### Finding the share of Li replaced by Na that gives LiH (rock salt) a target shear modulus

Task: find the share of Li replaced by Na at which the shear modulus of LiH (rock salt) reaches 19.4 GPa, within 1.0 GPa. Each run calculates the shear modulus with PBE in Quantum ESPRESSO. The available settings are 0, 25, 75 and 100 %. Runs at other settings are not possible.

Run 1 at 75 %: 21.9 GPa. To find the direction from a result that is too high, a second run is made at 25 %, giving 31.8 GPa. Wrong direction. Switching to the other side, the run at 100 % gives 19.3 GPa. The result lies within the tolerance of the target, and the search stops after three runs.